For ZrSi3Ge2C2 (R3m), the question is which pressure brings the density to 5.067 g/cm³, within 0.030 g/cm³. Runs with PET-OMat-S in UPET settle it. For this question the available settings are 0, 4, 8, 12 and 16 GPa, and the answer must be drawn from among them.

A first calculation at 0 GPa yields 4.696 g/cm³. The value so far is too low. Since pressure raises the density, the next setting lies on the side that corrects this, and it is 4 GPa. It gives 4.855 g/cm³.

A straight line through the last two runs reaches the target at about 9.3 GPa. The nearest setting available is 8 GPa, which gives 4.993 g/cm³. A linear estimate from the last two runs places the target near 10.1 GPa. We take the nearest available setting, 12 GPa, and obtain 5.119 g/cm³. The available settings do not allow the target of 5.067 g/cm³ to be met within the tolerance. The two neighbouring settings 8 GPa and 12 GPa bracket it, and 12 GPa comes nearer, with 5.119 g/cm³. A straight line between their results meets the target at about 10.3 GPa.